Which of the crystals that contain germanium has the wanted minimum direct gap

Among 16 crystals that contain germanium, we look for one whose minimum direct gap is 4.18 eV, to within 0.20 eV. Each candidate is calculated separately with r2SCAN, using GPAW. All structures had first been relaxed with LDA, and the calculations were then done on those structures. We already know the mean atomic mass of each crystal, and the table gives these values.

```json
[
  {"candidate": "Sc2GeTe2Se2 (Imm2)", "mean atomic mass (u)": 82},
  {"candidate": "GeO2 (rutile)", "mean atomic mass (u)": 35},
  {"candidate": "SiGeO4 (Cmmm)", "mean atomic mass (u)": 27},
  {"candidate": "ZrGeO3 (Amm2)", "mean atomic mass (u)": 42},
  {"candidate": "MgGeO3 (R-3)", "mean atomic mass (u)": 29},
  {"candidate": "ZrGe5N8 (R-3m)", "mean atomic mass (u)": 40},
  {"candidate": "Li8GeO6 (P6_3cm)", "mean atomic mass (u)": 15},
  {"candidate": "RuGe (P2_13)", "mean atomic mass (u)": 87},
  {"candidate": "HfGeO4 (I-4m2)", "mean atomic mass (u)": 53},
  {"candidate": "ZrGeO4 (P-4m2)", "mean atomic mass (u)": 38},
  {"candidate": "HfGe5N8 (R-3m)", "mean atomic mass (u)": 47},
  {"candidate": "Al4Ge (R-3m)", "mean atomic mass (u)": 36},
  {"candidate": "GeSnTe2 (Cm)", "mean atomic mass (u)": 112},
  {"candidate": "Si3Ge (P3m1)", "mean atomic mass (u)": 39},
  {"candidate": "SiGe2 (Pmn2_1)", "mean atomic mass (u)": 58},
  {"candidate": "Ge5SnN8 (R-3m)", "mean atomic mass (u)": 42}
]
```

Among crystals that contain germanium, a higher mean atomic mass has mostly gone together with a smaller minimum direct gap in earlier results. This helps us decide which candidate to try next.

The first candidate is GeSnTe2, and its minimum direct gap comes out as 0.27 eV. Since the value is too low, the next candidate should have a lower mean atomic mass. We take HfGeO4, with 53 u, which gives 4.24 eV. With this, the target of 4.18 eV is met, and the search among the crystals ends.